The aim here is to find at which pressure the volume per atom of ZnSiN2 (R-3m) comes to 8.30 Å³, within 0.01 Å³. I answer this with PBEsol calculations in VASP. Calculations can be carried out only at the following settings: 0, 2, 4, 6 and 8 GPa.

My first run used 0 GPa and gave a value of 8.56 Å³. It is known that pressure lowers the volume per atom. As my value so far was too high, I moved to 2 GPa, where the calculation gave 8.49 Å³.

The last two runs, joined by a straight line, point to about 7.4 GPa. At 8 GPa, the closest available setting, I obtained 8.31 Å³. With this value inside the tolerance, I stopped the search after three runs in total.